Which of 14 films that contain oxygen has a work function of 2.66 eV within 0.10 eV? The work function is calculated with PBE in the unnamed plane-wave code, one candidate at a time. Earlier calculations give the following values of mean nearest-neighbour distance for the candidates.

```
candidate        crystal structure                    film  mean nearest-neighbour distance (Å)
IrWO4(001)                  P2_1/c                  10.4 Å                               1.9074
MnZn2CdO4(110)                   –  9 Å, Mn at the surface                               2.1521
Cu3SeO2(101)                     –  8 Å, Se at the surface                               1.9895
MgZnO2(100)                   Cmmm                   3.9 Å                               1.9339
MgCuO3(0001)                   R-3                  18.2 Å                               1.9426
Fe2O3(0001)                   R-3c                   8.9 Å                               1.8731
MgZn2CdO4(010)                Amm2                  12.0 Å                               1.9600
EuGdO2(11-20)                  R3m                   3.8 Å                               2.2412
TaWO4(100)                 P-42_1m                   5.0 Å                               1.9145
TiVO4(010)                  Pmn2_1                   7.4 Å                               1.8240
Ga2CO(11-20)                  P3m1                  10.0 Å                               1.9464
Na2LiRh3O6(010)               C2/m                   9.4 Å                               2.0774
BaSrCuO3(100)                 Pmmn                   3.7 Å                               2.1195
Na2CoRuO4(010)                C2/m                   7.6 Å                               2.0405
```

Among films that contain oxygen, a larger mean nearest-neighbour distance has mostly gone with a smaller work function in earlier results. The choice is guided by this.

We start with MgZn2CdO4(010), whose work function comes out as 5.41 eV. A larger mean nearest-neighbour distance should lower the result, so MnZn2CdO4(110) (2.1521 Å) is calculated next, giving 4.09 eV. Being too high, the result calls for a larger mean nearest-neighbour distance. EuGdO2(11-20), with 2.2412 Å, gives 2.71 eV. The search therefore ends here, with this crystal as the one sought.